# Finding the biaxial strain in the (001) plane that gives Li3Ag (Fm-3m) a chosen Fermi velocity

To find the biaxial strain in the (001) plane at which Li3Ag (Fm-3m) has a Fermi velocity of 7.52 ×10⁵ m/s within 0.01 ×10⁵ m/s, runs at several settings are calculated with PBEsol in GPAW 26.7.0. Calculations are available only at 0, +0.8, +1.6 and +2.4 %.

Starting at 0 %, the result is 7.49 ×10⁵ m/s. At the first setting, which lies at the edge of the range, the value was too low. The search continues on the only side left, with +1.6 %, and the result is 7.59 ×10⁵ m/s. The last two runs, joined by a straight line, point to about +0.48 %. The nearest setting on offer is +0.8 %. It gives 7.52 ×10⁵ m/s. The result is within the tolerance, and with that the search is complete after three runs.